This section shows how to search a set of 11 crystals that contain boron for a transverse speed of sound of 5.92 km/s, within 0.20 km/s. The transverse speed of sound of each candidate is calculated in turn with GFN1-xTB in tblite 0.8.0.

Earlier calculations have already given the mean nearest-neighbour distance of every candidate. These values are collected in the following table.

| candidate | structure | mean nearest-neighbour distance (Å) |
|---|---|---|
| B2PN | Pmn2_1 | 1.69 |
| B4As3N | P-43m | 1.84 |
| B6SbAsP4 | C222 | 2.01 |
| InB3P4 | I-42m | 2.09 |
| B3PN2 | I-4m2 | 1.68 |
| B3PN2 | Imm2 | 1.65 |
| B2AsN | P-4m2 | 1.79 |
| B6AsP2N3 | P31m | 1.71 |
| Ga3BAs4 | P-43m | 2.29 |
| AlB3AsP3 | P3m1 | 2.06 |
| Al3BAsP3 | Pmm2 | 2.28 |

Within crystals that contain boron, earlier results show that the transverse speed of sound is mostly lower when the mean nearest-neighbour distance is larger. This observation guides the choice that follows.

We begin with AlB3AsP3. Its transverse speed of sound comes out as 4.92 km/s. The result lies below the target. We therefore turn to B6SbAsP4, which has a smaller mean nearest-neighbour distance of 2.01 Å, and obtain 5.41 km/s. Because this is too low, the next run is for B4As3N, a crystal with a smaller mean nearest-neighbour distance (1.84 Å). It yields 5.35 km/s. Against our expectation, B4As3N takes us further from the target. Evidently the mean nearest-neighbour distance does not determine the result on its own. Since the value is too low, the next candidate should have a smaller mean nearest-neighbour distance. We take B2AsN (1.79 Å) and find 5.92 km/s. This crystal meets the target within the tolerance, which concludes the search.